## Search over biaxial strain in the (0001) plane for the volume per atom of MgZnO2 (P3m1)

Goal: find the biaxial strain in the (0001) plane at which the volume per atom of MgZnO2 (P3m1) reaches 11.948 Å³, within 0.010 Å³. Calculations with PBEsol in Quantum ESPRESSO 7.5. The grid of settings is fixed at -1.5, -0.75, 0, +0.75 and +1.5 %, so every run has to use one of these.

The starting run, at +0.75 %, yields 11.891 Å³. Current result: too low. Because stretching a crystal usually gives it more volume, +1.5 % is the setting to try next. The run gives 11.945 Å³. This result is close enough to 11.948 Å³, and the search ends.